### Finding a wanted elastic constant C33 among crystals of four elements

In this section I look among 9 crystals of four elements for one whose elastic constant C33 is 213.80 GPa, to within 9.00 GPa. Each candidate was calculated in turn with MACE-MPA-0, using MACE. Earlier calculations provide the volume per atom of every candidate, and I collect them here.

```
candidate    structure  volume per atom (Å³)
Al4As3PO16         I-4                 17.22
Nb2MoCN2        I4/mmm                 11.23
RbTiCuN2         P-4m2                 17.13
CuSiAsS            R3m                 19.43
WMoGeC            P3m1                 12.79
La4Zr2SiO12        R-3                 12.99
In4CdAs4Se         R3m                 29.85
Ca2Li2Mg2O5      P-3m1                 10.97
Hf2Ti2CN         I-4m2                 14.42
```

In earlier results for crystals of four elements, the volume per atom and the elastic constant C33 have mostly moved in opposite directions, a larger volume per atom going with a lower elastic constant C33. I follow this trend in picking the next candidate.

The first candidate is In4CdAs4Se, with an elastic constant C33 of 90.02 GPa. Too low. The next choice is therefore CuSiAsS, with a smaller volume per atom of 19.43 Å³. Its result is 132.46 GPa. As the value is too low, I went on to Hf2Ti2CN, whose volume per atom of 14.42 Å³ is smaller. The calculation gives 217.91 GPa. I thus arrive at Hf2Ti2CN, whose value of 217.91 GPa meets the target of 213.80 GPa.